# Identification among crystals of space group P4/mmm of a crystal with a given transverse speed of sound

The question addressed here is which of 13 crystals of space group P4/mmm reaches a transverse speed of sound of 4.2 km/s, with a tolerance of 0.1 km/s. It is answered by calculating the transverse speed of sound with PBE in CP2K, candidate by candidate.

The mean nearest-neighbour distance of each candidate is known from earlier calculations and is listed below.

```
candidate,mean nearest-neighbour distance (Å)
Y2BiSb,3.137
KNaTa2O6,2.147
SrCaH4,2.432
WSiGe,2.649
GaCd2Ni3,2.613
YAlIn2,3.192
Ge4Se3S,2.776
ZrZn2Al,2.862
BaZrSeO2,2.452
LiInS,2.572
CsPbI2Cl,3.305
CaZrSeO2,2.378
SrZrSeO2,2.408
```

In earlier results for crystals of space group P4/mmm, those with a larger mean nearest-neighbour distance have, for the most part, a lower transverse speed of sound. The selection of candidates takes this into account.

1. For the first candidate, LiInS, the calculation yields 2.2 km/s.
2. This lies below the target. With its smaller mean nearest-neighbour distance of 2.147 Å, KNaTa2O6 is calculated next and gives 4.2 km/s.

The result is within the tolerance, and the search ends with this crystal.